## Searching crystals of space group Pmmm for a chosen mean nearest-neighbour distance

The question was which of 15 crystals of space group Pmmm had a mean nearest-neighbour distance of 3.069 Å, within 0.030 Å. We calculated the mean nearest-neighbour distance one candidate at a time, with SevenNet-0 in SevenNet 0.13.0.

The mean atomic mass of every candidate was already known and was listed as follows.

```json
[
  {"candidate": "LiLaSnP2", "mean atomic mass (u)": 65.30},
  {"candidate": "Fe2CoNi4Pd", "mean atomic mass (u)": 63.98},
  {"candidate": "BaSrHfSnO6", "mean atomic mass (u)": 61.81},
  {"candidate": "LiLaPbP2", "mean atomic mass (u)": 83.00},
  {"candidate": "SrCaZrRuO6", "mean atomic mass (u)": 41.60},
  {"candidate": "Ge3Pb3Te5S", "mean atomic mass (u)": 125.80},
  {"candidate": "MnFeNi5Pt", "mean atomic mass (u)": 74.92},
  {"candidate": "HfSi2GeO8", "mean atomic mass (u)": 36.27},
  {"candidate": "HfTaNb2O8", "mean atomic mass (u)": 56.10},
  {"candidate": "LiLaGeP2", "mean atomic mass (u)": 56.09},
  {"candidate": "MnInNiRh", "mean atomic mass (u)": 82.84},
  {"candidate": "Fe2CoPt", "mean atomic mass (u)": 91.43},
  {"candidate": "Nb4P3C", "mean atomic mass (u)": 59.57},
  {"candidate": "MgZnCd2S4", "mean atomic mass (u)": 55.34},
  {"candidate": "Zr3HfO8", "mean atomic mass (u)": 48.35}
]
```

We relied on a trend from earlier results for crystals of space group Pmmm: a higher mean atomic mass mostly came with a larger mean nearest-neighbour distance. Our first calculation was for HfSi2GeO8 and gave a mean nearest-neighbour distance of 1.844 Å. To bring the value up, the next pick had a higher mean atomic mass. It was Fe2CoPt, whose mean atomic mass was 91.43 u, and the result was 2.533 Å. That was too low, so the next crystal had a higher mean atomic mass. It was Ge3Pb3Te5S, with 125.80 u, and it gave 3.064 Å. That matched 3.069 Å, which made this the crystal we had been after.